# The minimum direct gap of crystals that contain lutetium: a targeted search

The target is a minimum direct gap of 5.14 eV, within 0.07 eV, among 10 crystals that contain lutetium. The minimum direct gap is obtained for one candidate at a time from LAK calculations in VASP 6.6.1. The calculations were performed on structures relaxed beforehand with r2SCAN.

Prior to the search, the mean atomic mass of each candidate is known. These values are given below.

| candidate | structure | mean atomic mass (u) |
|---|---|---|
| LaLuSc2O6 | P4/mmm | 50.0 |
| LuYAl2O6 | P2_1/c | 41.4 |
| LuTaO4 | P2/c | 70.0 |
| LaLuAl2O6 | P4/mmm | 46.4 |
| Lu2ScAlO6 | I4/m | 51.8 |
| CsLuBr2Cl2 | R3m | 89.8 |
| LaLuTaNbO8 | P2 | 59.6 |
| Lu2TaNbO8 | C2 | 62.6 |
| LaLuSc2O6 | P-3m1 | 50.0 |
| Lu2Sc2Ga2InN7 | Imm2 | 56.6 |

Within crystals that contain lutetium, earlier results show a larger minimum direct gap mostly accompanying a higher mean atomic mass, which guides the selection.

Starting with Lu2ScAlO6, the calculation gives a minimum direct gap of 4.24 eV.

As the value falls short of the target, the next candidate is chosen with a higher mean atomic mass. This is Lu2TaNbO8 (62.6 u), which yields 4.38 eV.

With the value too low, LuTaO4 is chosen next for its higher mean atomic mass of 70.0 u. Its result is 5.12 eV.

This crystal is therefore the one sought, and the search ends.